At what share of Zr replaced by Na does the distance to the site's neighbours of Zr2InCo2 (P4/mbm) reach 2.8102 Å, to within 0.0050 Å? We answer this with calculations using PBE in VASP 6.6.1. The set of available settings is limited to 0, 8.33, 12.5 and 25 %.

The first run, at 25 %, gives 2.8563 Å. At the extreme setting the value is too high. With no setting further out to try, the search has to continue on the opposite side, and 8.33 % is the next candidate. Its result is 2.8114 Å. This is within the tolerance, so the search stops here.